**Looking through crystals of space group R3 for a suitable minimum direct gap**

The task is to find which of 8 crystals of space group R3 comes to a minimum direct gap of 1.9 eV, allowing 0.1 eV. The candidates are calculated with PBE in SIESTA 5.4.2, one at a time.

For every candidate, the mean atomic mass is already available, as shown below.

```
candidate  mean atomic mass (u)
HfZn2PbO6                    61
TiCdSb2S6                    60
YGa3O6                       39
YSc3O6                       32
Li2HfWO6                     47
ScGaIn2O6                    44
TiCd2SnO6                    49
YAl3O6                       27
```

Earlier results for crystals of space group R3 show that those with a higher mean atomic mass mostly have a lower value of the minimum direct gap. This was used to guide the choice of candidates.

The first candidate is YAl3O6, and its minimum direct gap comes out as 4.9 eV.

Since the result is above the target, a crystal with a higher mean atomic mass is chosen next. This is TiCd2SnO6, whose mean atomic mass is 49 u, and it gives 2.1 eV.

The result lies above the target, so TiCdSb2S6 is tried next, as its mean atomic mass is higher (60 u). It gives 0.9 eV.

Taking the results so far together with the rule that guided the search, the crystal we were looking for should have a mean atomic mass between 49 u and 60 u. None of the remaining candidates falls in that range, so the search ends here without a match. The closest result was that of TiCd2SnO6, at 2.1 eV.